Strain along [0001] under uniaxial stress as a control on the volume per atom of Zn2Cd2SeS3 (P3m1)

Using PBEsol in GPAW 26.7.0, we searched for the strain along [0001] under uniaxial stress giving a volume per atom of 22.79 Å³ for Zn2Cd2SeS3 (P3m1), to within 0.01 Å³. Runs were possible only at 0, +0.5, +1 and +1.5 %.

The search began at 0 %, with a result of 22.65 Å³. So far the value had been too low. As stretching a crystal usually gives it more volume, the search continued at +0.5 %, where the result was 22.70 Å³. A linear estimate from the last two runs put the target near +1.40 %, so we ran at +1.5 %, the closest setting available. It gave 22.79 Å³. It was within the tolerance, so the search stopped there.